Crystals that contain lead screened by mean nearest-neighbour distance

Among 13 crystals that contain lead, a crystal with a mean nearest-neighbour distance of 3.04 Å, within 0.04 Å, was sought. Candidates were calculated one after another with PET-OMAD-S in UPET 0.3.1. The known values of mean atomic mass for the candidates were:

<table>
<tr><th>candidate</th><th>mean atomic mass (u)</th></tr>
<tr><td>ZnPb5SeS5 (P2)</td><td>112</td></tr>
<tr><td>SnPb6Te6Se (R3m)</td><td>158</td></tr>
<tr><td>ZnHg2PbSe4 (R3m)</td><td>124</td></tr>
<tr><td>SrNb2PbO6 (P4/mmm)</td><td>58</td></tr>
<tr><td>AgPbAs (P4_2/mmc)</td><td>130</td></tr>
<tr><td>Si3Ge6Sn2Pb (Cm)</td><td>80</td></tr>
<tr><td>WMoPb2O8 (I-4)</td><td>69</td></tr>
<tr><td>Pb6Te5Se (C2/m)</td><td>163</td></tr>
<tr><td>Ag3Pb (Cu3Au type)</td><td>133</td></tr>
<tr><td>WPbS4 (I4_1/a)</td><td>87</td></tr>
<tr><td>GaCu6Pb (Pmm2)</td><td>82</td></tr>
<tr><td>Si3Pb (P-4m2)</td><td>73</td></tr>
<tr><td>Pb3TeSeS (P3m1)</td><td>143</td></tr>
</table>

The choice of candidates followed earlier results for crystals that contain lead, in which a higher mean atomic mass mostly came with a larger mean nearest-neighbour distance.

The search started with AgPbAs, for which the result was 2.63 Å.

This was too low, so a crystal with a higher mean atomic mass came next: SnPb6Te6Se, with 158 u. It gave 3.17 Å.

From the last two results, a straight line gave a mean atomic mass of roughly 151 u for the target. Pb3TeSeS, with 143 u, was nearest among those left and gave 3.04 Å.

This crystal was the one sought, and no further candidates were examined.